The question is which of 10 crystals of space group Cm has a longitudinal speed of sound of 5.55 km/s, within 0.10 km/s. We calculate the longitudinal speed of sound with MACE-MPA-0 in MACE 0.3.16, one candidate at a time.

Previous calculations supply the mean nearest-neighbour distance of each candidate. They are summarised in the following table.

| candidate | mean nearest-neighbour distance (Å) |
|---|---|
| Na4Mg4Sb3P | 2.80 |
| Ta3VN5 | 2.07 |
| Al6PN5 | 1.95 |
| ZrNb2WN4 | 2.19 |
| Si11Sn | 2.38 |
| ZnHg3Se4 | 2.60 |
| Y2ScAlO6 | 1.98 |
| LiZrTiBiO6 | 1.96 |
| TaCrWAsP2 | 2.45 |
| ScAlIn4N6 | 2.08 |

Within crystals of space group Cm, earlier results link a larger mean nearest-neighbour distance to a lower longitudinal speed of sound in most cases. This relation shapes the choice of candidates.

1. For the first candidate, ZnHg3Se4, the result is 2.93 km/s.
2. That is too low, so the next candidate should have a smaller mean nearest-neighbour distance. We chose ZrNb2WN4, whose mean nearest-neighbour distance is 2.19 Å, and it gives 6.85 km/s.
3. A linear estimate from the two most recent results gives a mean nearest-neighbour distance of about 2.33 Å. The nearest remaining crystal is Si11Sn, with 2.38 Å, and it gives 6.50 km/s.
4. That is too high, so the next candidate should have a larger mean nearest-neighbour distance. We chose TaCrWAsP2, whose mean nearest-neighbour distance is 2.45 Å, and it gives 5.59 km/s.

The result lies close enough to 5.55 km/s, which makes this crystal the one we wanted. The search ended after four runs.